### Setting the minimum direct gap of LiH (rock salt) by adjustment of thickness of a film with (110) faces

The task is to determine the thickness of a film with (110) faces at which the minimum direct gap of LiH (rock salt) reaches 3.201 eV, within 0.020 eV. This is addressed by calculations with PBE in VASP. Calculations are available only at the following settings: 5.7, 8.5, 11.4 and 14.2 Å.

An initial run is made at 5.7 Å and gives 3.386 eV.

With the first run at the limit of the range giving too high a value, the remaining settings all lie on one side of it. Of these, 8.5 Å is taken next. The result is 3.204 eV. The result agrees with the target of 3.201 eV within the tolerance, so no further runs are needed.